# Searching crystals that contain germanium for a given static permittivity

This entry searches 8 crystals that contain germanium for one with a static permittivity of 21, within 1. Each candidate is calculated in turn with r2SCAN in the unnamed code.

The table below lists the minimum direct gap of each candidate, taken from earlier calculations.

\begin{tabular}{lrr}
\hline
candidate & structure & minimum direct gap (eV) \\
\hline
HfSi3Ge2N8 & Cc & 3.5 \\
Si3Ge2SnN8 & Cc & 3.3 \\
SiGeO4 & I4\_1md & 4.0 \\
GeC & P6\_3mc & 3.5 \\
GeO2 & rutile & 2.5 \\
Li2GeF6 & P321 & 7.5 \\
ZrSi3Ge2N8 & Cc & 3.5 \\
Si2GeSn3N8 & Cm & 1.6 \\
\hline
\end{tabular}

As a guide, earlier results show that crystals that contain germanium with a larger minimum direct gap mostly have a lower static permittivity. A first calculation for SiGeO4 yields a static permittivity of 12. Too low. Moving to a smaller minimum direct gap, the next choice is Si2GeSn3N8 (1.6 eV), which yields 21. That is close enough to 21, which makes this the crystal the search was after.